### The pressure at which ZrAl4C4 (P-3m1) reaches a given change in volume per atom

The question here is what pressure brings the change in volume per atom of ZrAl4C4 (P-3m1) to -1.97 %, within 0.20 %. Runs with MACE-MPA-0 in MACE are used to find it. Calculations exist at 4, 8, 12 and 16 GPa. Settings in between were not run.

The search starts at 8 GPa, where the result is -3.87 %. Too low so far. A second point is needed to find the direction, and the run at 16 GPa gives -6.92 %.

Drawing a straight line through the last two results puts the target near 3.0 GPa. The closest setting that can be used is 4 GPa, and it gives -2.06 %. Since this falls within the tolerance, the search is complete.